# Adjustment of the minimum direct gap of GeO2 (rutile) by thickness of a film with (100) faces

The question addressed here is what thickness of a film with (100) faces gives GeO2 (rutile) a minimum direct gap of 3.1 eV, within 0.1 eV. It is answered by a sequence of r2SCAN calculations in GPAW 26.7.0. The crystal structures had been relaxed with PBE before these calculations were performed. Calculations are available only at the following settings: 4.5, 6.7, 8.9 and 11.2 Å.

At 6.7 Å, the initial calculation yields 2.7 eV. This is below the target. Since a single run does not show which direction to take, a second run is made at 8.9 Å. It gives 2.5 eV. The change went the wrong way. The setting is therefore moved to the other side, to 4.5 Å, where the result is 3.1 eV. With this result inside the tolerance, the search is complete after three runs.